Selecting one of the crystals of space group P3m1 by mean nearest-neighbour distance

Among 14 crystals of space group P3m1, one is sought whose mean nearest-neighbour distance equals 2.01 Å to within 0.03 Å. Calculations with optB88-vdW in CP2K 2026.2 are made for a single candidate at a time. The search is guided by the mean atomic mass, which is already known for all candidates:

| candidate | mean atomic mass (u) |
|---|---|
| BaTiSe3 | 84 |
| HfSiC2 | 58 |
| HfTeS | 113 |
| BaZrS3 | 65 |
| HfTeSe | 128 |
| NbWSeS3 | 75 |
| ZrPtS4 | 69 |
| ScAlN2 | 25 |
| WSnSe2S2 | 87 |
| Al3Ga2InP6 | 43 |
| ScInN2 | 47 |
| ScGaN2 | 36 |
| WMoTe2S2 | 100 |
| GePb6C5 | 115 |

Among crystals of space group P3m1, a higher mean atomic mass has mostly gone with a larger mean nearest-neighbour distance in earlier results. This trend is used to choose which candidate to try.

1. NbWSeS3 is taken first, and its mean nearest-neighbour distance is 2.48 Å.
2. With the value above the target, a candidate with a lower mean atomic mass is needed, and ScAlN2 (25 u) gives 1.95 Å.
3. Drawing a straight line through the two latest results gives a mean atomic mass of about 31 u. ScGaN2, with 36 u, is the nearest of those remaining and gives 2.01 Å.

With this the search is complete after three runs: this is the crystal required.